### Search for the share of Se replaced by S that gives WMoSe4 (P-6m2) the wanted density

Here the question is at what share of Se replaced by S the density of WMoSe4 (P-6m2) comes to 6.72 g/cm³ within 0.10 g/cm³, and it is answered by PBE+D3(BJ) calculations run in VASP 6.6.1. Runs are restricted to 0, 25, 50, 75 and 100 %.

Starting at 25 %, the calculation yields 7.93 g/cm³. One value that is too high does not indicate how the setting should change, so 75 % is tried next and gives 7.03 g/cm³. The linear estimate based on the last two runs is about 92 %. Running at the nearest available setting, 100 %, yields 6.51 g/cm³. The settings 75 % and 100 % are neighbours among those available, and the target of 6.72 g/cm³ lies between their results. Neither result is within the tolerance, however. The closer of the two is 100 %, with 6.51 g/cm³, and a straight line between the two results reaches 6.72 g/cm³ at about 90 %.